Adjustment of biaxial strain in the (10-10) plane to reach a target minimum direct gap in Al5GaN6 (P31m)

Calculations with LDA in Quantum ESPRESSO are used to find the biaxial strain in the (10-10) plane at which the minimum direct gap of Al5GaN6 (P31m) comes to 3.65 eV, to within 0.02 eV. Calculations are available only at -1, 0, +1 and +2 %.

Initially, a run is made at 0 %. It returns 3.95 eV. The value is too high, and one run alone does not indicate the direction of change. A second run at -1 % is therefore made, giving 4.01 eV.

Since the previous step took the result further from the target, a setting on the other side is tried next. At +1 %, the result is 3.86 eV. Since the previous step went the right way but fell short, the next setting lies further on, at +2 %. It gives 3.65 eV. The value is thus close enough to the target of 3.65 eV, and the search concludes.